The density of states near the Fermi level across crystals that contain tin and the search for a target value

Using optB88-vdW in CP2K, we calculate the density of states near the Fermi level of 12 crystals that contain tin one by one until a value of 0.51 states/eV per atom, within 0.02 states/eV per atom, is found. As a starting point, the table below gives the mean nearest-neighbour distance of each candidate, taken from earlier calculations.

| candidate | structure | mean nearest-neighbour distance (Å) |
|---|---|---|
| SnGeSiC | P3m1 | 2.123 |
| YPt2Sn | Heusler | 2.974 |
| Si3SnPbC3 | R3m | 2.078 |
| In3Pt2Sn | R3m | 2.819 |
| Si3Sn2C5 | R3m | 1.885 |
| Si3GeSn2C4 | R3m | 2.034 |
| LuPd2Sn | Heusler | 2.923 |
| Pd3Sn | I4/mmm | 2.849 |
| Si2GeSnC2 | Cm | 2.035 |
| Cd3Pt2Sn | R3m | 2.777 |
| TaSnS4 | P2/m | 2.500 |
| NbSnS4 | P-6m2 | 2.573 |

In crystals that contain tin, as earlier results show, those with a larger mean nearest-neighbour distance mostly also have a higher density of states near the Fermi level. The search is directed accordingly.

A first calculation for Si3Sn2C5 yields 0.15 states/eV per atom.

Because this is too low, the search moves to Cd3Pt2Sn, a crystal with a larger mean nearest-neighbour distance of 2.777 Å. Its result is 0.47 states/eV per atom.

The last two results define a straight line that reaches the target at a mean nearest-neighbour distance of about 2.889 Å. The nearest candidate still available is LuPd2Sn, with 2.923 Å, and its result is 0.46 states/eV per atom.

Against the expected trend, LuPd2Sn moves the result away from the target, which shows that the mean nearest-neighbour distance is not all that counts. We continue the search. Since the result is too low, the next candidate should have a larger mean nearest-neighbour distance. We choose YPt2Sn, with 2.974 Å, and obtain 0.51 states/eV per atom.

The search thus ends with this crystal, which meets the target within the tolerance.